Sought here is the biaxial strain in the (001) plane that gives Ga2In2GeO8 (C2/m) a mean nearest-neighbour distance of 1.8915 Å within 0.0007 Å. The values come from MACE-MPA-0 in MACE. At settings other than -3, -2, -1 and 0 %, no runs can be done.

The search begins at 0 %, with a result of 1.9022 Å.

The value so far is too high. Since stretching a crystal usually moves its atoms apart, the next run moves to −2 %, which gives 1.8937 Å.

Still short of the target, so the search continues to −3 %: 1.8902 Å.

The search ends without a match. Results for −3 % and −2 %, which are neighbours among the available settings, lie on either side of 1.8915 Å, yet both fall outside the tolerance. The nearer one is −3 %, with 1.8902 Å. Linear interpolation puts the target at roughly −2.6 %.